Dependence of the density of Ti4WC5 (R-3m) on the strain along [0001] under uniaxial stress and choice of a working point

At which strain along [0001] under uniaxial stress does the density of Ti4WC5 (R-3m) reach 7.243 g/cm³, within 0.008 g/cm³? This is answered by calculations with PBEsol in Quantum ESPRESSO. We can perform runs at -1, 0, +1 and +2 %, but at no other settings.

A first calculation at 0 % returns 7.265 g/cm³.

So far the result is too high. It is known that stretching a crystal usually lowers its density. The search therefore continues with +1 %, and the calculation returns 7.226 g/cm³.

Settings 0 % and +1 % are adjacent, and their results enclose the target of 7.243 g/cm³. Both miss it by more than the tolerance. The best available choice is +1 %, which gives 7.226 g/cm³. A straight line between the two points crosses the target near +0.6 %.